Here we have 15 films with (11-20) faces that contain tin, and we look for one with an electron affinity of 2.610 eV, within 0.050 eV. The electron affinity is calculated for one candidate at a time with r2SCAN in VASP. Earlier calculations give us the band gap of every candidate, listed here:

| candidate | crystal structure | film | band gap (eV) |
|---|---|---|---|
| SnPb4Te3S2(11-20) | R-3m | 4.4 Å | 1.53 |
| GeSn2Te2Se(11-20) | P3m1 | 4.3 Å | 1.10 |
| SiSn(11-20) | wurtzite | 4.2 Å, H-capped | 2.97 |
| CdSn2As2(11-20) | R-3m | 6.1 Å | 0.23 |
| SnPb4Te5(11-20) | R-3m | 9.1 Å | 1.03 |
| SnPb2Te2Se(11-20) | P-3m1 | 4.4 Å | 1.31 |
| Si5Sn(11-20) | P3m1 | 7.9 Å, H-capped | 1.40 |
| SiGeSn2(11-20) | P3m1 | 6.3 Å, H-capped | 1.86 |
| Si3Sn(11-20) | P3m1 | 10.0 Å, H-capped | 1.37 |
| CdSnAs2(11-20) | R-3m | 4.0 Å | 1.49 |
| SiGeSn(11-20) | P3m1 | 8.3 Å, H-capped | 1.29 |
| GeSn4Te4Se(11-20) | R3m | 4.3 Å | 1.12 |
| Si3GeSn2(11-20) | P3m1 | 4.1 Å, H-capped | 2.18 |
| GeSnTeSe(11-20) | R3m | 6.3 Å | 0.74 |
| Si2Ge2SnC(11-20) | P3m1 | 7.6 Å | 0.16 |

Here is a helpful pattern from earlier results: among films with (11-20) faces that contain tin, the electron affinity mostly falls as the band gap rises. So we let the band gap guide our choice. We begin with SnPb2Te2Se(11-20), and the result is 3.391 eV. To bring the value down, we go to a crystal with a larger band gap: Si3GeSn2(11-20), at 2.18 eV. This gives 2.999 eV. We are above the target, which points to a larger band gap. The next candidate is SiSn(11-20), with a band gap of 2.97 eV, and it gives 2.618 eV. That is the crystal we wanted. The search ends here.